## A computational search of tellurium-doped crystals for a specified gap between filled and empty levels

We search 8 tellurium-doped crystals for one with a gap between filled and empty levels of 0.6 eV to within 0.1 eV, computing each candidate in turn with rev-vdW-DF2 in VASP.

For each candidate, the change in volume per atom is known from earlier calculations and is listed below.

| candidate | crystal structure | defect | change in volume (%) |
|---|---|---|---|
| HgSe | P3_221 | Te-doped, cell of 24 atoms | 1.653 |
| GeSnSe2 | Pmn2_1 | Te-doped, cell of 32 atoms | 1.358 |
| SbSeI | P2_1/c | Te-doped, cell of 36 atoms | -0.640 |
| Ga3InS4 | P3m1 | Te-doped, cell of 32 atoms | 3.067 |
| SnSe2 | CdI2 type | Te-doped, cell of 27 atoms | 1.417 |
| Hf2Se3S | Pm | Te-doped, cell of 24 atoms | 1.802 |
| MoSeS | P-3m1 | Te-doped, cell of 36 atoms | 1.113 |
| SbSI | Pnma | Te-doped, cell of 24 atoms | -0.835 |

The choice of the next candidate follows a trend seen in earlier results for tellurium-doped crystals: a larger change in volume per atom mostly accompanies a larger gap between filled and empty levels. First, Te-doped SbSeI is calculated, yielding 0.0 eV. The value is too low. Next comes Te-doped HgSe, with a larger change in volume per atom of 1.653 %, giving 0.6 eV. The search concludes with this crystal, which matches the target.